Which of 12 crystals that contain bromine has a width of the top valence band of 0.27 eV, within 0.05 eV? We calculate the width of the top valence band with PBEsol in the unnamed plane-wave code, one candidate at a time. Earlier calculations give the volume per atom of each candidate:

| candidate | volume per atom (Å³) |
|---|---|
| Rb2LiTlBr6 (Fm-3m) | 31.6 |
| TlBr (CsCl type) | 30.0 |
| CsBr (CsCl type) | 38.2 |
| SnBr2 (fluorite) | 30.8 |
| RbBr (zinc blende) | 55.7 |
| CsBr (zinc blende) | 64.4 |
| PbBrF (PbFCl type) | 20.9 |
| RbBr (rock salt) | 40.1 |
| KBr (rock salt) | 35.1 |
| Cs2AgBiBr6 (Fm-3m) | 35.0 |
| MgBr2 (CdI2 type) | 27.8 |
| LaBr3 (ReO3 type) | 48.9 |

Among crystals that contain bromine, a larger volume per atom mostly goes with a smaller width of the top valence band, according to earlier results. This guides our next pick.

1. We begin the search with TlBr and obtain 2.23 eV.
2. Too high. A larger volume per atom should help, so we try CsBr (zinc blende) (64.4 Å³) and get 0.24 eV.

This crystal meets the requirement, and we end the search.